**Searching films with (010) faces for a wanted electron affinity**

I looked for a crystal among 11 films with (010) faces whose electron affinity is 4.006 eV, allowing 0.070 eV either way, using PBEsol in Quantum ESPRESSO 7.5 on one candidate at a time.

Below is the band gap of each candidate, taken from earlier calculations.

| candidate | crystal structure | film | band gap (eV) |
|---|---|---|---|
| Zn2Cd3S5(010) | Cm | 5.9 Å | 1.93 |
| Al2GaAs2P(010) | Imm2 | 5.9 Å | 0.36 |
| GaIn4AsP4(010) | Cm | 6.2 Å | 0.51 |
| Li2NbSbO6(010) | Amm2 | 10.0 Å | 1.37 |
| ZnCd3Se4(010) | Cm | 4.2 Å | 2.25 |
| Ge3SnTe4(010) | Cm | 6.3 Å | 0.30 |
| PdSeS(010) | P2_1/c | 5.8 Å | 0.53 |
| YScO3(010) | P2_1/m | 3.7 Å | 3.59 |
| GaPN2O(010) | Cm | 13.2 Å | 2.87 |
| Na2MnCl4(010) | Pbam | 17.6 Å | 1.86 |
| Cd2SeS(010) | Pmc2_1 | 21.9 Å | 0.89 |

The choice is guided by earlier results for films with (010) faces, where a larger band gap has mostly come with a smaller electron affinity.

I start with YScO3(010), which gives 1.739 eV. To bring the value up I go to a smaller band gap: Li2NbSbO6(010) at 1.37 eV gives 6.191 eV. Going by a straight line through the last two results, the target lies near a band gap of 2.46 eV. The closest remaining candidate is ZnCd3Se4(010), at 2.25 eV, which gives 3.676 eV. The last two results define a straight line that reaches the target at a band gap of about 2.13 eV. Of the candidates not yet calculated, Zn2Cd3S5(010) (1.93 eV) is closest, and its result is 3.961 eV. So this is the one, found after four runs.